Using PBEsol in VASP, I searched for the strain along [010] under uniaxial stress at which the calculated mean nearest-neighbour distance of CrWN2 (Pmm2) equals 2.0885 Å to within 0.0004 Å. Calculations can be carried out only at the following settings: -2, -1, 0, +1 and +2 %.

The initial calculation at 0 % resulted in 2.0904 Å. The value obtained so far was too high. Since stretching a crystal usually moves its atoms apart, I chose -2 % as the next setting, which gave 2.0862 Å. A straight line through the last two runs reaches the target at about -0.9 %. The nearest available setting is -1 %, which gave 2.0883 Å. The result agrees with the target within the tolerance, and the search was complete after three runs.